The question is which biaxial strain in the (111) plane brings the in-plane stress of Nb (bcc) to −1.897 GPa, with a tolerance of 0.200 GPa. It is answered with PBE calculations in VASP 6.6.1. Only the following settings can be computed: -2.4, -1.2, +1.2 and +2.4 %.

The initial run is at +2.4 %. It gives 1.751 GPa. The last result is too high. Given that more stretching needs more tensile stress, the search moves to +1.2 %. This setting yields 0.441 GPa. The last two runs define a straight line that meets the target at about −0.9 %. Running at the nearest available setting, −1.2 %, gives −0.971 GPa. Fitting a straight line to the last two results puts the target near −2.8 %. The run is made at −2.4 %, the nearest available setting, giving −1.864 GPa. This meets the target within the tolerance. The search ends after four runs.